Which of 10 point defects in crystals that contain tellurium had a change in volume per atom of 1.1 %, within 0.1 %? We calculated one candidate after another with PBE+D3(BJ) in GPAW 26.7.0. The distance to the site's neighbours of each candidate was known from earlier calculations:

| candidate | crystal structure | defect | mean distance to neighbours (Å) |
|---|---|---|---|
| HfSiTe | P4/nmm | Br-doped, cell of 24 atoms | 2.85 |
| Ga2In2TeSe3 | P3m1 | Si-doped, cell of 32 atoms | 2.46 |
| MoTe4Br | P-1 | Bi-doped, cell of 24 atoms | 2.98 |
| Ga4Te3Se | P3m1 | Cd-doped, cell of 32 atoms | 2.71 |
| WTeS | P-3m1 | As-doped, −2.25% biaxial strain in the (0001) plane, cell of 24 atoms | 2.57 |
| GaIn3Te2Se2 | P3m1 | Cl-doped, cell of 32 atoms | 2.67 |
| TaNbTe2S2 | P-6m2 | 25% Br | 2.64 |
| Pt2TeSe2S | Pm | 25% Bi | 2.75 |
| Sn2TeSeS2 | P3m1 | 25% Bi, −0.75% biaxial strain in the (0001) plane | 2.99 |
| W2Mo2Te3Se5 | P3m1 | Nb-doped, cell of 36 atoms | 2.65 |

In earlier results for point defects in crystals that contain tellurium, the change in volume per atom was mostly larger when the distance to the site's neighbours was larger. The candidates were chosen with this in mind.

The change in volume per atom of As-doped WTeS, the first candidate, was -1.5 %. This was too low, so the next candidate had a larger distance to the site's neighbours: Br-doped HfSiTe, at 2.85 Å. It gave 1.4 %. To bring the value down, we picked Pt2TeSe2S with 25% Bi, with a smaller distance to the site's neighbours of 2.75 Å, and obtained 3.3 %. The result for Pt2TeSe2S with 25% Bi moved away from the target, against the rule of thumb, so the distance to the site's neighbours was not all that counted. The search went on. To bring the value down, we picked TaNbTe2S2 with 25% Br, with a smaller distance to the site's neighbours of 2.64 Å, and obtained -0.9 %. Since the result was too low, we chose Cl-doped GaIn3Te2Se2, with a larger distance to the site's neighbours of 2.67 Å. It gave 1.1 %. Cl-doped GaIn3Te2Se2 met the target with 1.1 %, after five runs.